Which of 14 crystals that contain aluminium has a band gap of 2.594 eV, within 0.200 eV? The band gap is calculated for one candidate at a time with HSE03 in VASP. All calculations start from geometries previously relaxed with PBEsol.

For all candidates, the mean atomic mass is available in advance, as follows.

```
candidate,structure,mean atomic mass (u)
GaAlP2,P-4m2,39.7
ScAl3O6,R3,22.2
Cs2AlInH6,Fm-3m,41.4
AlAgSe2,I-42d,73.2
AlH3,Pnnm,7.5
AlIn3P4,I2_12_12_1,61.9
Sc2AlGaO6,P-6m2,28.3
AlIn3P4,P-4m2,61.9
Al2Ga5SbAs6,R3m,69.6
AlSbAs2,P3m1,74.6
ScAlInN3,P3m1,38.1
Al6GaBN8,F-43m,22.2
BaAlSiH,P3m1,48.4
AlAgSeS,I2_12_12_1,61.5
```

For crystals that contain aluminium, previous results indicate that the band gap is mostly smaller where the mean atomic mass is higher. The choice of candidates is guided accordingly.

The search starts with AlSbAs2, and the result is 0.000 eV. The result is too low, so a crystal with a lower mean atomic mass is taken next: Cs2AlInH6, with a mean atomic mass of 41.4 u. It gives 0.750 eV. The value lies below the target. Moving to a lower mean atomic mass, the next choice is ScAl3O6 (mean atomic mass: 22.2 u), with the result 6.882 eV. A straight line through the last two results puts the target at a mean atomic mass of about 35.6 u. Of the remaining candidates, ScAlInN3 comes closest (38.1 u), and it gives 2.697 eV. This candidate satisfies the target within the tolerance, which completes the search after four runs.